At which biaxial strain in the (010) plane does the mean nearest-neighbour distance of TaNbP2 (Pmm2) reach 2.5199 Å, within 0.0009 Å? Calculations with r2SCAN in VASP 6.6.1 are used to answer this question. Calculations are available only at the following settings: -1.5, -1, -0.5 and 0 %.

At 0 %, the starting point, the calculation returns 2.5314 Å. It is well established that stretching a crystal usually moves its atoms apart. As the current result was too high, the setting -1 % was the sensible next choice, and it returned 2.5197 Å. The result falls within the tolerance, which concludes the search.